Cu2SeS (P3m1): the pressure that gives a wanted lattice parameter a

We searched for the pressure that brings the lattice parameter a of Cu2SeS (P3m1) to 3.70 Å within 0.01 Å, using PBE in Quantum ESPRESSO 7.5. The possible settings are 0, 5, 10, 15 and 20 GPa, and no others.

The run at 0 GPa comes first and gives 3.89 Å. Because pressure usually shortens the lattice parameters, a result that is too high points to 10 GPa. That run gives 3.75 Å. A straight line through the last two runs reaches the target near 13.6 GPa. The nearest available setting, 15 GPa, gives 3.70 Å. This lies close enough to the target of 3.70 Å, and the search is complete after three runs.